The question was at which pressure the volume per atom of BaNaTiBiO6 (F-43m) reaches 12.9 Å³, to within 0.1 Å³. I've tried to answer it with r2SCAN+D3(BJ)-ATM calculations in the unnamed plane-wave code. Bear in mind that the only settings available for runs are 0, 3, 6 and 12 GPa.

Starting at 12 GPa, I obtained 12.3 Å³. Because pressure lowers the volume per atom, a value that is too low tells you which side of the range to search. I therefore went to 6 GPa and got 12.7 Å³.

Drawing a straight line through the last two results gives about 3.0 GPa for the target. The closest setting I could use was 3 GPa, and there the result was 12.9 Å³. That falls within the tolerance, so no further runs were needed.